The question is which of 13 crystals that contain nitrogen reaches a band gap of 4.28 eV, within 0.10 eV. Candidates are calculated one after another using PBE in Quantum ESPRESSO.

The candidates, with mean nearest-neighbour distance as known from earlier calculations:

<table>
<tr><th>candidate</th><th>mean nearest-neighbour distance (Å)</th></tr>
<tr><td>Zr3CN (R3c)</td><td>2.2839</td></tr>
<tr><td>TaNb2N3 (P-6m2)</td><td>2.2321</td></tr>
<tr><td>NbMnN (I4_1md)</td><td>2.0795</td></tr>
<tr><td>Li7Ag2N3 (R-3m)</td><td>2.0580</td></tr>
<tr><td>Ti2NbN3 (Immm)</td><td>2.1269</td></tr>
<tr><td>Nb2W3C2N3 (P-6m2)</td><td>2.1898</td></tr>
<tr><td>YScAlN3 (Imm2)</td><td>2.1671</td></tr>
<tr><td>Cr2WMoN4 (P-3m1)</td><td>2.0751</td></tr>
<tr><td>NaS2N (Imm2)</td><td>1.8515</td></tr>
<tr><td>YAlGaN3 (Cm)</td><td>1.9815</td></tr>
<tr><td>AlNO4 (P6_3mc)</td><td>1.4142</td></tr>
<tr><td>Y2Sc3AlN6 (Cm)</td><td>2.2098</td></tr>
<tr><td>AlGa7N8 (F-43m)</td><td>1.9483</td></tr>
</table>

Guide for the choice: in earlier results for crystals that contain nitrogen, mean nearest-neighbour distance and band gap mostly move in opposite directions, a larger mean nearest-neighbour distance with a smaller band gap.

1. First candidate: Nb2W3C2N3, with a band gap of 0.00 eV.
2. Since the value is too low, AlNO4 is tried next for its smaller mean nearest-neighbour distance of 1.4142 Å. It gives 4.30 eV.

That matches the target of 4.28 eV within the tolerance. Search done after two runs.